Calculations with PBE in GPAW were used to establish the strain along a shortest lattice vector under uniaxial stress at which GeSe (single layer) attained a mean nearest-neighbour distance of 2.5344 Å, with a tolerance of 0.0004 Å. The grid of settings comprised 0, +0.75, +1.5 and +2.25 % only.

A first calculation was made at +0.75 % and gave 2.5371 Å. Since the value was above the target and one run gave no indication of direction, a second calculation was performed at 0 %, yielding 2.5397 Å.

According to a linear estimate based on the last two runs, the target lay at about +1.53 %. The next run was therefore made at +1.5 %, giving 2.5344 Å. The result met the target of 2.5344 Å within the tolerance, so no further runs were made.